## Finding the strain along [110] under uniaxial stress at which Al4CuRh (I422) reaches a target uniaxial stress

The aim is the strain along [110] under uniaxial stress at which Al4CuRh (I422) has a uniaxial stress of 2.90 GPa, to within 0.30 GPa. Calculations use PBE in SIESTA. The available settings are -2, -1, +1 and +2 %. No other setting can be run.

First, -2 %: the run gives -2.63 GPa. It is known that more stretching needs more tensile stress. Because the current value is too low, the next run used +1 % and obtained 1.37 GPa. By a straight line through the last two runs, the target lies at about +2.1 %. Taking the nearest setting, +2 %, the result is 2.78 GPa. Since the result is within the tolerance, the search ends.